We determine the biaxial strain in the (001) plane at which Si7Ge3 (Imm2) attains an in-plane stress of -2.40 GPa to within 0.20 GPa, using Tersoff in LAMMPS. Only the settings -1.6, -0.8, +0.8 and +1.6 % are admissible for the calculations.

The search begins at -0.8 %, with a result of -1.19 GPa. -1.6 % is chosen next because the value is too high and more stretching needs more tensile stress. This run gives -2.42 GPa. No further adjustment is required, as this result meets the tolerance. Exactly -2.40 GPa would follow at approximately -1.587 %, by interpolation between runs.